# Searching crystals that contain nickel for a crystal with a given maximum zone-centre phonon frequency without LO shift

This report follows a search among 12 crystals that contain nickel. The target is a maximum zone-centre phonon frequency without LO shift of 256 cm⁻¹ within 5 cm⁻¹, and we calculate each candidate with PBE in VASP.

Below, we list the mean atomic mass of each candidate, available before the search.

```
candidate   structure  mean atomic mass (u)
TiAlNi2       Heusler                    48
MnNi2P        Heusler                    51
Ni3Pd      Cu3Au type                    71
Fe2NiPt          Cmmm                    91
NbAl2Ni        I4/mmm                    51
FeCo2Ni          Cmmm                    58
NiGe        CsCl type                    66
Ni3Pd            Pmmm                    71
NiSi             Pmmn                    43
NiPdSi4        P4/mmm                    46
Al5Ni          P4/mmm                    32
NiW3       Cu3Au type                   153
```

The search relies on earlier results for crystals that contain nickel, in which a higher mean atomic mass mostly comes with a lower maximum zone-centre phonon frequency without LO shift. We start with FeCo2Ni, which gives 283 cm⁻¹. The last value lies above the target, so the next candidate needs a higher mean atomic mass. We choose Ni3Pd (Cu3Au type) (71 u), which gives 257 cm⁻¹. This crystal meets the criterion, and the search closes.